**Selection from crystals that contain sulfur for a given Debye temperature**

10 crystals that contain sulfur are candidates. Target Debye temperature: 229.2 K, within 8.0 K. Each is calculated in turn with r2SCAN+rVV10 in VASP. Each candidate with its known mean atomic mass:

| candidate | structure | mean atomic mass (u) |
|---|---|---|
| MgCdHgS3 | P3m1 | 72 |
| HgS | zinc blende | 116 |
| ScS | NiAs type | 39 |
| CdHgSeS | Pmm2 | 106 |
| SnS | Pnma | 75 |
| LaHS | P4/nmm | 57 |
| CdS | rock salt | 72 |
| SnS2 | I-42d | 61 |
| SnS | rock salt | 75 |
| SnS | NiAs type | 75 |

In earlier results for crystals that contain sulfur, the Debye temperature is mostly lower when the mean atomic mass is higher. This is used to pick candidates.

Beginning with CdS, the result is 317.0 K.

The result is too high, so SnS (Pnma) follows, its mean atomic mass higher at 75 u. Result 232.2 K.

This crystal lies within tolerance of the target, and the search is complete.